The strain along [110] under uniaxial stress at which BaTe (rock salt) reaches a given uniaxial stress

Let us ask at what strain along [110] under uniaxial stress the uniaxial stress of BaTe (rock salt) equals 0.255 GPa, allowing a tolerance of 0.060 GPa. The answer comes from calculations with LDA, made in SIESTA. For this question the available settings are -1.5, -0.75, +0.75 and +1.5 %, and the answer must be drawn from among them.

Starting at -0.75 %, we find -0.279 GPa.

It helps here to recall that more stretching needs more tensile stress. The value obtained so far is too low, so the next run uses +0.75 %, on the side this indicates, and yields 0.279 GPa. The target of 0.255 GPa is thus met within the tolerance, and the search ends.